For TaSbP4O10 (Pc), the biaxial strain in the (010) plane is varied until the volume per atom comes to 15.063 Å³ within 0.020 Å³. Method: MACE-MPA-0, program: MACE. Runs are possible only at the following settings: -1.5, -1, -0.5 and 0 %.

Run 1, at 0 %: 15.272 Å³. The value so far is too high. Since stretching a crystal usually gives it more volume, the next setting was taken on the side this indicates: -1 %, which gave 15.098 Å³.

Right direction, too short a step. A run further on, at -1.5 %, gives 15.007 Å³. The results for the neighbouring settings -1.5 % and -1 % enclose the target of 15.063 Å³, but neither lies within the tolerance, so no suitable setting was found. The nearer of the two is -1 %, which gave 15.098 Å³. Interpolating linearly, the target is reached at about -1.19 %.